Which of the crystals that contain selenium has the wanted transverse speed of sound

To find which of 10 crystals that contain selenium comes within 0.06 km/s of a transverse speed of sound of 1.70 km/s, I ran PBE+D4 in CP2K for one candidate at a time.

The table gives the known mean atomic mass of each candidate.

\begin{tabular}{lr}
\hline
candidate & mean atomic mass (u) \\
\hline
Cd4Se3S (P-43m) & 90 \\
Cd2SeS (P-4m2) & 84 \\
La2Se2S (P-6m2) & 94 \\
Cd4SeS3 (P-43m) & 78 \\
CuSe (zinc blende) & 71 \\
Li4SeS (R-3m) & 23 \\
Zn3HgSe2S2 (P3m1) & 77 \\
CdSe (zinc blende) & 96 \\
Li2Se (antifluorite) & 31 \\
Zn2SeS (P-4m2) & 60 \\
\hline
\end{tabular}

The choice of candidates rests on earlier results for crystals that contain selenium: those with a higher mean atomic mass mostly have a lower transverse speed of sound.

First candidate: Zn2SeS, giving 2.52 km/s. Above the target. Cd4Se3S has a higher mean atomic mass, 90 u, and gives 1.62 km/s. A linear estimate through the last two results puts the mean atomic mass at about 87 u. The nearest remaining crystal, Cd2SeS at 84 u, gives 1.70 km/s. That meets the target of 1.70 km/s, and the search stops after three runs.